Which of these 10 crystals of three elements has a maximum zone-centre phonon frequency without LO shift of 277.96 cm⁻¹, within 10.00 cm⁻¹? The maximum zone-centre phonon frequency without LO shift is calculated with PET-OMat-S+D3(BJ) in UPET, one candidate at a time. The table below gives the known mean atomic mass for each candidate.

| candidate | structure | mean atomic mass (u) |
|---|---|---|
| Al5As2P3 | R3m | 38 |
| Cd3Br4Cl2 | P-1 | 81 |
| VBiC2 | R3m | 71 |
| HgPbS2 | P3m1 | 118 |
| Ga2InSe3 | Cm | 82 |
| GaTlS2 | P-6m2 | 85 |
| Ga4In3Sb7 | R3m | 105 |
| Na3LiGe4 | Pnma | 46 |
| Cd2HgS3 | I-4m2 | 87 |
| Mg3HgSe4 | Pm | 74 |

For crystals of three elements, earlier results point to a simple pattern: the mean atomic mass and the maximum zone-centre phonon frequency without LO shift tend to move in opposite directions. A higher mean atomic mass mostly means a lower maximum zone-centre phonon frequency without LO shift, and the choice follows from that. The search starts with Ga4In3Sb7, which gives 213.08 cm⁻¹. Since the result is below the target, a crystal with a lower mean atomic mass comes next. Cd2HgS3, at 87 u, gives 279.84 cm⁻¹. That is close enough to 277.96 cm⁻¹, which makes this the crystal the search was after.